Calculations with PBEsol in VASP are used to determine the strain along [100] under uniaxial stress at which the transverse strain of ScBN2 (C2/m) equals -0.37 %, within 0.07 %. Calculations are available only at the following settings: -2, -1, +1 and +2 %.

At -1 %, the first run yields 0.36 %. It is known that a crystal that is stretched in one direction usually shrinks across it. As the value was too high, the search moved to +2 %, and the result was -0.62 %. A straight line through the last two runs reaches the target at about +1.2 %. The nearest available setting is +1 %, which gives -0.32 %. This lies within the tolerance of the target value, and the search ends here.